Task: find the pressure at which the lattice parameter a of CdPbS2 (P3m1) reaches 4.214 Å, within 0.007 Å. Calculations with PBE in VASP. Runs are available only at 0, 1, 2, 3 and 4 GPa.

Initial setting 3 GPa, result 4.141 Å. 2 GPa was chosen next because pressure usually shortens the lattice parameters and the value so far is too low. It gives 4.178 Å. From a linear fit to the last two runs, target near 1.0 GPa. Closest setting 1 GPa gives 4.217 Å. That meets the tolerance. No further runs needed.